Finding the biaxial strain in the (001) plane at which Cd6Te3SeS2 (Cm) reaches a target volume per atom

Goal: find the biaxial strain in the (001) plane that gives Cd6Te3SeS2 (Cm) a volume per atom of 29.240 Å³, to within 0.070 Å³. Method: Stillinger-Weber in LAMMPS. The available settings are -2, -1, 0, +1 and +2 %. No other values can be run.

We start at 0 %. The result is 29.639 Å³.

The value so far is too high. Since stretching a crystal usually gives it more volume, the next setting is −2 %. It gives 28.916 Å³.

Draw a straight line through the last two points. It hits the target near −1.1 %. The next run is at −1 % and gives 29.279 Å³.

Close enough. The search stops after three runs.

Below are all the runs from above. They appear in the order in which they were made.

\begin{tabular}{lr}
\hline
strain (\%) & volume per atom (Å³) \\
\hline
0 & 29.639 \\
-2 & 28.916 \\
-1 & 29.279 \\
\hline
\end{tabular}